# Matching a required maximum zone-centre phonon frequency without LO shift within crystals with the rock-salt structure

A maximum zone-centre phonon frequency without LO shift of 65 cm⁻¹, to within 10 cm⁻¹, is sought among 13 crystals with the rock-salt structure. One candidate at a time is calculated with PBE in VASP. Values of the bulk modulus are available for all candidates from earlier calculations. They are set out in the following table.

<table>
<tr><th>candidate</th><th>bulk modulus (GPa)</th></tr>
<tr><td>TlCl</td><td>18</td></tr>
<tr><td>ZrN</td><td>251</td></tr>
<tr><td>NdS</td><td>68</td></tr>
<tr><td>LaBi</td><td>48</td></tr>
<tr><td>LiCl</td><td>32</td></tr>
<tr><td>ZrC</td><td>223</td></tr>
<tr><td>YSe</td><td>79</td></tr>
<tr><td>InTe</td><td>40</td></tr>
<tr><td>LaS</td><td>81</td></tr>
<tr><td>YBi</td><td>55</td></tr>
<tr><td>CaS</td><td>57</td></tr>
<tr><td>CuO</td><td>178</td></tr>
<tr><td>PbSb</td><td>42</td></tr>
</table>

In earlier results for crystals with the rock-salt structure, the bulk modulus and the maximum zone-centre phonon frequency without LO shift mostly rise together: a higher bulk modulus is accompanied by a higher maximum zone-centre phonon frequency without LO shift. The choice of candidates follows this trend.

For CaS, the first candidate, a maximum zone-centre phonon frequency without LO shift of 215 cm⁻¹ is calculated. As the value lies above the target, TlCl is selected, having a lower bulk modulus of 18 GPa. It gives 60 cm⁻¹. This is the crystal that was sought, and the search ends after two runs.